The lattice thermal conductivity at 300 K of AlAs (zinc blende) should come to 73.66 W/(m K), within 0.06 W/(m K). The pressure that achieves this is sought with PBEsol in GPAW. The available settings are 0, 1, 2 and 3 GPa, and nothing in between can be run.

At 0 GPa, the first result is 72.88 W/(m K).
Already at an end of the range, the first run gave a value that is too low. That leaves settings on one side only. Next is 2 GPa, which gives 73.81 W/(m K).
Between 0 GPa and 2 GPa the value crosses the target. A run at 1 GPa, which lies between, gives 73.65 W/(m K).
That is within the tolerance of the target, so the search ends.